The aim was to find which of 10 crystals that contain aluminium has a maximum zone-centre phonon frequency without LO shift of 773.8 cm⁻¹ to within 4.0 cm⁻¹. Candidates were calculated one after another with SIESTA at the LDA level.

For each candidate, the mean atomic mass is already known and is given in the table below.

| candidate | mean atomic mass (u) |
|---|---|
| AlCuO2 (R3m) | 30.6 |
| Al2GaInP4 (P3m1) | 45.3 |
| Al4NiRhMo2 (R-3m) | 57.7 |
| AlRu2Mo (Heusler) | 81.3 |
| Al4CoIr (P4/mmm) | 59.8 |
| GaAlP2 (P-4m2) | 39.7 |
| AlCuTe2 (P3m1) | 86.4 |
| MgAl2Se4 (R-3m) | 56.3 |
| Al3Co (Cu3Au type) | 35.0 |
| Al4NiCuIr2 (Cmmm) | 76.8 |

For crystals that contain aluminium, earlier results indicate that the maximum zone-centre phonon frequency without LO shift is mostly lower when the mean atomic mass is higher. This relation was applied in selecting the candidates.

1. The calculation for Al2GaInP4, chosen as the first candidate, yielded 450.0 cm⁻¹.
2. The result lay below the target. Accordingly, a candidate with a lower mean atomic mass was selected, namely AlCuO2 (30.6 u), which gave 773.0 cm⁻¹.

Since this result lies within the tolerance, the search was concluded with this crystal.